This entry finds the thickness of a film with (11-20) faces at which the electron affinity of Mg2PBr (R3m) reaches 3.447 eV, within 0.040 eV. Calculations with PBE in GPAW 26.7.0 with local orbitals supply each value. Only the settings 4.2, 8.5, 12.7 and 16.9 Å are available for this search.

A first run at 12.7 Å returns 4.195 eV.

That exceeds the target. To learn which way to go, a second run at 16.9 Å follows and returns 4.282 eV.

The step went the wrong way, so the run at 8.5 Å, on the other side, follows and gives 4.111 eV.

Continuing the same way, the search tries 4.2 Å, which yields 3.455 eV.

This meets the target of 3.447 eV within the tolerance, so no further run follows.